Selecting from crystals that contain germanium by maximum zone-centre phonon frequency without LO shift

Goal: among 10 crystals that contain germanium, find one with a maximum zone-centre phonon frequency without LO shift of 497.49 cm⁻¹ within 20.00 cm⁻¹. Each candidate is calculated in turn with PET-MAD-S 1.6 using UPET 0.3.1.

Each candidate's volume per atom, known from earlier calculations, is shown in the table.

| candidate | structure | volume per atom (Å³) |
|---|---|---|
| ReGe2 | I4/mmm | 14.8 |
| Si3Ge5Pb2 | R3m | 25.4 |
| TiVGe2 | Pmmm | 15.1 |
| Zr2Si3Ge5 | R3m | 24.0 |
| Si2Ge7Sn | R3m | 23.5 |
| HfGeN2 | C2/m | 13.3 |
| Ge3Sb5 | P4mm | 28.3 |
| SiGe4Pb3 | P-43m | 29.2 |
| Si3Ge | P2/m | 20.8 |
| Si5GeN8 | I-4 | 9.8 |

Earlier results for crystals that contain germanium show that those with a larger volume per atom mostly have a lower maximum zone-centre phonon frequency without LO shift. This guides the choice.

1. The first candidate is Ge3Sb5, and its maximum zone-centre phonon frequency without LO shift comes out as 186.88 cm⁻¹.
2. With the value too low, Si3Ge is tried next for its smaller volume per atom of 20.8 Å³. Result: 494.40 cm⁻¹.

This crystal is the one sought, matching 497.49 cm⁻¹. The search ends after two runs.